The question here is at which pressure the mean nearest-neighbour distance of BaSrCoNiO5 (Pmmm) reaches 2.074 Å, within 0.002 Å. I answer it with calculations using PET-OMat-S in UPET 0.3.1. The calculations can be set up at 0, 2, 4, 6 and 8 GPa, and at no other settings.

I start at 4 GPa, which gives 2.070 Å.

So far the result is too low. It is known that pressure usually brings the atoms closer together. That points to 0 GPa as the next setting, and it gives 2.088 Å.

The target lies between the results at 0 GPa and 4 GPa, so the next run is at 2 GPa, between them. It gives 2.079 Å.

No setting reaches the target of 2.074 Å within the tolerance. The neighbouring settings 2 GPa and 4 GPa give results on either side of it, but neither is close enough. The closest is 4 GPa, with 2.070 Å. A straight line between the two results reaches the target at about 3.1 GPa.